Finding the pressure that gives HfO2 (P4_2/nmc) a chosen band gap

Calculations with PBEsol in VASP 6.6.1 are used to find out at which pressure the band gap of HfO2 (P4_2/nmc) equals 4.50 eV, within 0.01 eV. Only the following settings are available for runs: 0, 4, 8 and 12 GPa.

We begin at 0 GPa and obtain 4.59 eV.

The result at the extreme setting exceeds the target, which leaves settings on a single side. Of these, 8 GPa is the next to run, and it returns 4.50 eV. We have reached the target of 4.50 eV within the tolerance, which ends the search.